Here the question is which crystal among 13 crystals that contain aluminium reaches a mean nearest-neighbour distance of 1.97 Å, within 0.03 Å. We calculate the mean nearest-neighbour distance candidate by candidate with PBE in SIESTA.

Below you find the mean atomic mass of each candidate, taken as known before the search starts.

```
candidate	mean atomic mass (u)
Al4In4BiAs7 (Imm2)	81.3
KAlAgF5 (Pmmm)	33.6
Al2GaInN4 (Pm)	36.8
Al2RhRu (P4/mmm)	64.5
AlW3 (Pm-3n)	144.6
Al3InAs2P2 (C2)	50.9
Al2InP3 (P3m1)	43.6
ScAlInN3 (Cm)	38.1
Al2GaIn4P7 (R3m)	57.1
AlGaIn4As6 (C222)	83.8
NbAlO4 (P-4m2)	30.6
Al3InO6 (Cm)	29.2
Al4As3P (Amm2)	45.5
```

Since earlier results for crystals that contain aluminium show that those with a higher mean atomic mass mostly have a larger mean nearest-neighbour distance, we let the mean atomic mass guide our choice.

As a first candidate we take Al3InO6, which gives 1.90 Å. Too low. A crystal with a higher mean atomic mass should bring us closer, so we try Al2GaInN4 with 36.8 u, which gives 1.94 Å. This is the crystal we wanted, found after two runs.